This section determines the pressure that brings the minimum direct gap of Bi2Sb2Te3Se3 (Cm) to 0.25 eV, to within 0.01 eV, using r2SCAN+D4 as implemented in VASP 6.6.1. All structures had first been relaxed using PBE+D3(BJ), and these calculations start from the relaxed geometries. Calculations are available only at the settings 0, 1.5, 3 and 4.5 GPa.

Starting at 1.5 GPa, the calculation produces 0.30 eV. The first result exceeds the target. To learn which way the value changes, a second run is made at 0 GPa, and it yields 0.39 eV.

A straight line through the last two runs reaches the target at about 2.3 GPa. The nearest available setting is 3 GPa, which gives 0.25 eV. This meets the target of 0.25 eV within the tolerance, and the search concludes after three runs.